The question is at which biaxial strain in the (0001) plane the density of GaAs (wurtzite) reaches 5.143 g/cm³, within 0.020 g/cm³. It is answered by calculations with PET-OMat-S+D3(BJ) in UPET 0.3.1. At settings other than -2.4, -1.2, 0, +1.2 and +2.4 %, no runs could be done.

The calculation at 0 % serves as a starting point and gives 5.231 g/cm³. The current result is too high, and stretching a crystal usually lowers its density. This fixes the side on which the next setting is chosen. At +2.4 % the calculation gives 5.030 g/cm³. A straight line fitted through the two latest points meets the target near +1.1 %. The closest setting available, +1.2 %, yields 5.130 g/cm³. With this value the tolerance is met, and the search is complete.